## Finding the share of Te replaced by S that gives ZnHg2Te3 (Imm2) a chosen lattice parameter a

For ZnHg2Te3 (Imm2), the lattice parameter a depends on the share of Te replaced by S. The search seeks a lattice parameter a of 4.2485 Å, within 0.0300 Å. The calculations use the unnamed code with r2SCAN. The possible settings are 0, 33.3, 66.7 and 100 %. Values between them were not calculated.

The first run, at 0 %, gives 4.5322 Å. A result that is too high at an extreme setting leaves settings on one side only. The search therefore continued with 33.3 %. This run gave 4.3952 Å.

The last two runs define a straight line. It meets the target at about 69 %. The next run is at 66.7 %, the nearest setting. The result is 4.2491 Å. This is within the tolerance, and the search ended.